Problem: find a crystal among 14 crystals of space group Amm2 with a formation energy of -3.0448 eV/atom, within 0.1000 eV/atom. Method: calculate the formation energy with PBE in Quantum ESPRESSO 7.5, candidate by candidate.

We begin from earlier calculations, which give the following mean nearest-neighbour distance for the candidates.

```
candidate	mean nearest-neighbour distance (Å)
AlIn3SbP3	2.519
TaW	2.758
CaZn3Se4	2.516
ZrHf3O8	2.063
Al4P3N	2.158
In4SbP3	2.618
Ba2CaTi3O9	2.039
W2MoSiC2	2.256
MgCd2SnO4	2.074
Zr3HfCN3	2.286
CaZn3Te4	2.716
Pd2Pt4Si3	2.456
Ga4SbP3	2.422
AlGa3Bi2P2	2.524
```

The choice is guided by earlier results for crystals of space group Amm2, in which a larger mean nearest-neighbour distance mostly comes with a higher formation energy. First, Ga4SbP3 is calculated. The result is -0.2970 eV/atom. The value exceeds the target, which points to a crystal with a smaller mean nearest-neighbour distance. Ba2CaTi3O9 has 2.039 Å, and its calculation gives -3.0905 eV/atom. This is the crystal we were looking for, so the search ends here.